### Finding the thickness of a film with (10-10) faces that gives Ta2NbN3 (P-62m) a target density of states near the Fermi level

We want to find the thickness of a film with (10-10) faces at which Ta2NbN3 (P-62m) has a density of states near the Fermi level of 0.29 states/eV per atom, to within 0.03 states/eV per atom, using PBEsol in VASP 6.6.1. The calculations can only be carried out at 4.5, 9, 13.5 and 18 Å, so the answer has to come from among these settings.

At 9 Å, the first calculation yields 0.50 states/eV per atom.

That is above the target. To see which way the value moves, we also ran at 18 Å and obtained 0.31 states/eV per atom. That is close enough to the target of 0.29 states/eV per atom, and no further runs are needed.